Calculations with PBE, performed in GPAW, are used to determine the pressure at which the effective electron mass of MgH2 (rutile) equals 0.63 mₑ to within 0.01 mₑ. Calculations are available only at the following settings: 0, 4, 8 and 16 GPa.

The initial setting is 0 GPa. This gives 0.48 mₑ. The initial calculation was made at an extreme setting and produced a value below the target. This leaves only settings on one side, and the search proceeds to 4 GPa, for which the result is 0.51 mₑ. A linear estimate from the last two runs places the target near 20.0 GPa. The closest setting available is 16 GPa, which yields 0.63 mₑ. This is within the tolerance around the target, and no further runs are needed. The search required three runs in total.

All runs of this study are tabulated below in the order of their execution.

```
pressure (GPa)	electron mass (mₑ)
0	0.48
4	0.51
16	0.63
```